Crystals of four elements with a chosen band gap

The task is to find, among 9 crystals of four elements, one with a band gap of 4.57 eV, within 0.08 eV. Candidates are calculated one by one with LDA in VASP. A relaxation with r2SCAN preceded these calculations.

The mean atomic mass is known for all of them. It is listed below.

| candidate | structure | mean atomic mass (u) |
|---|---|---|
| TaNbH2O6 | R-3 | 37 |
| Lu2AlGaB8 | Amm2 | 44 |
| Al4GaAsP4 | R3m | 38 |
| In2CuBiSe2 | I-4m2 | 110 |
| LaYIn2O6 | P4/mmm | 55 |
| CoNiPt2Si4 | Pm | 78 |
| Zr2SiGeO8 | I-4m2 | 34 |
| Ba3ZrTi2O9 | Amm2 | 50 |
| SrTi2PbO6 | P4/mmm | 49 |

Among crystals of four elements, earlier results link the two properties. When the mean atomic mass is higher, the band gap is mostly smaller. The choice follows this.

For Lu2AlGaB8, the first candidate, the calculation gives 0.00 eV. Too low. Next comes a crystal with a lower mean atomic mass, Zr2SiGeO8 (34 u). Result: 4.58 eV. This is the crystal that was sought.